For WSeS (single layer), the biaxial strain in its plane is adjusted until the minimum direct gap comes to 1.773 eV, within 0.020 eV. The minimum direct gap is calculated with PBEsol in VASP. Runs are available only at -1.6, -0.8, 0, +0.8 and +1.6 %.

The first run, at 0 %, gives 1.831 eV. The value exceeds the target. With only one run the direction is unclear. At −1.6 %, the second run gives 2.073 eV. The step went the wrong way, so the search turns back. The run at +0.8 % gives 1.721 eV. No setting meets the target of 1.773 eV. The two neighbouring settings 0 % and +0.8 % give results on either side of it. Both miss the tolerance. The best available setting is +0.8 %, which gives 1.721 eV. Linear interpolation puts the target near +0.42 %.